Which biaxial strain in the (001) plane gives the target density for HfGeO4 (Pmn2_1)

I wanted to find the biaxial strain in the (001) plane at which HfGeO4 (Pmn2_1) had a density of 4.921 g/cm³, to within 0.004 g/cm³, and ran PET-MAD-S 1.6 calculations in UPET 0.3.1 to find it. Runs were possible at -1.6, -0.8, 0, +0.8 and +1.6 % and at no other settings.

My first run was at 0 %. It gave 4.913 g/cm³.

With the result too low, I used the fact that stretching a crystal usually lowers its density to pick the side of the next step. -0.8 % gave 4.931 g/cm³.

The search ended without a match. 4.921 g/cm³ lay between the results for the neighbouring settings -0.8 % and 0 %, yet both missed it by more than the tolerance. I reported 0 %, which gave 4.913 g/cm³, as the closest. Linear interpolation between the two put the target at roughly -0.36 %.